**Finding a wanted elastic constant C11 within crystals of four elements**

Among 9 crystals of four elements, one with an elastic constant C11 of 249 GPa, within 8 GPa, was sought. Candidates were calculated one after another with SevenNet-0 in SevenNet 0.13.0. Earlier calculations had already given the volume per atom for every candidate. These values are shown in the table.

| candidate | structure | volume per atom (Å³) |
|---|---|---|
| NaNiCuS2 | P3m1 | 16.77 |
| Al2NiCuPt | P3m1 | 14.83 |
| HfSi2SnO8 | I-4 | 9.97 |
| LaNbSn2O6 | R-3 | 15.95 |
| AlInSbN | R3m | 22.04 |
| LuMnCoSi2 | I-4m2 | 14.76 |
| Al2RuBiO6 | R3 | 10.53 |
| MgScGaC2 | P-4m2 | 14.88 |
| MgRuBiP | R3m | 22.47 |

Earlier data on crystals of four elements linked a larger volume per atom with a lower elastic constant C11 in most cases. This relation, limited to crystals of four elements, directed the search. The first candidate was NaNiCuS2, with a calculated elastic constant C11 of 93 GPa. Since the value fell short of the target, Al2RuBiO6 was chosen for its smaller volume per atom of 10.53 Å³. Its result was 253 GPa. The match was found here, after two runs.